**Which of the films with (11-20) faces has the required electron affinity?**

Among 11 films with (11-20) faces, which one has an electron affinity equal to 3.43 eV, to within 0.08 eV? We answer this by calculating the electron affinity of candidates in turn, using HSEsol in VASP 6.6.1. Before these calculations were made, each structure was relaxed using PBEsol. From earlier calculations, the band gap of each candidate is already known, as listed below.

| candidate | crystal structure | film | band gap (eV) |
|---|---|---|---|
| Zn2SeS(11-20) | R3m | 3.9 Å | 3.69 |
| Al2CO(11-20) | P-6m2 | 5.2 Å | 2.67 |
| Al2InAsP2(11-20) | P3m1 | 6.0 Å | 1.07 |
| SnPbTeSe(11-20) | R3m | 8.8 Å | 1.14 |
| GaIn2As3(11-20) | P3m1 | 4.2 Å | 2.16 |
| Y6Sc3Al3S4O14(11-20) | – | 8 Å, S at the surface | 4.43 |
| MgZn2S3(11-20) | R3m | 5.8 Å | 4.02 |
| Mg3ZnO4(11-20) | R-3m | 7.5 Å | 2.81 |
| Sn2TeSe(11-20) | R-3m | 8.7 Å | 0.90 |
| WO3(11-20) | P6/mmm | 8.6 Å | 1.67 |
| TiSiC2(11-20) | P3m1 | 4.9 Å | 1.20 |

In earlier results for films with (11-20) faces, those with a larger band gap have mostly had a smaller electron affinity, so we choose candidates with this in mind.

1. For the first candidate, Mg3ZnO4(11-20), we obtain an electron affinity of 2.87 eV.
2. The target has not been reached, and so the next choice is GaIn2As3(11-20), with a smaller band gap (2.16 eV). This gives 3.44 eV.

That matches the target of 3.43 eV, so this crystal is the one sought.